Goal: a minimum direct gap of 5.651 eV for Si2N2O (Cmc2_1), within 0.020 eV, by adjusting the biaxial strain in the (001) plane. Calculations: PBE, SIESTA 5.4.2. Runs are possible at -3, -2, -1 and 0 % and at no other settings.

The first run, at -3 %, gives 5.792 eV. The next run uses -2 % and gives 5.642 eV. I chose it because the first run, made at the extreme setting, gave a result that was too high, so only settings on one side were left. The target of 5.651 eV is met within the tolerance, and the search stops. If I interpolate between runs, the setting for exactly 5.651 eV is about -2.06 %.